Our question concerns Ga2In3P5 (I-4m2): for which share of Ga replaced by Al is its lattice parameter c equal to 28.7623 Å, within a tolerance of 0.0060 Å? We answer it by calculation, using VASP 6.6.1 with HSE06. Only the settings 0, 25, 50, 75 and 100 % are available for the calculations.

At 50 %, the calculated value is 28.7425 Å. So far the result is too low. To find out which direction raises it, we try 75 % and obtain 28.7146 Å. A straight line through the last two results reaches the target at about 32 %. The nearest available setting is 25 %, which gives 28.7655 Å. Since this value is close enough to the target of 28.7623 Å, the search is complete. It took three runs.

The table below lists all the runs described above, in the order in which they were carried out.

| share replaced (%) | c (Å) |
|---|---|
| 50 | 28.7425 |
| 75 | 28.7146 |
| 25 | 28.7655 |